The density of HfO2 (Pca2_1) as a function of the pressure

At what pressure does the density of HfO2 (Pca2_1) come to 11.038 g/cm³, within a tolerance of 0.020 g/cm³? This is settled by calculations at the r2SCAN level in VASP 6.6.1. Calculations are, however, available only at 0, 2.5, 5, 7.5 and 10 GPa, so the answer must be drawn from these settings alone.

Starting at 0 GPa, one obtains 10.612 g/cm³. 5 GPa is the setting taken next. The reasoning is straightforward: the value is at present too low, and pressure raises the density. At 5 GPa the calculation gives 10.834 g/cm³. Drawing a straight line through the two most recent results, one expects the target at roughly 9.6 GPa. At 10 GPa, the nearest available setting, the value is 11.043 g/cm³. As this is within the tolerance of the target, the search is complete, having required three runs in all.

A complete record of the runs, in the order made, is given in the table below.

```
pressure (GPa)  density (g/cm³)
0                        10.612
5                        10.834
10                       11.043
```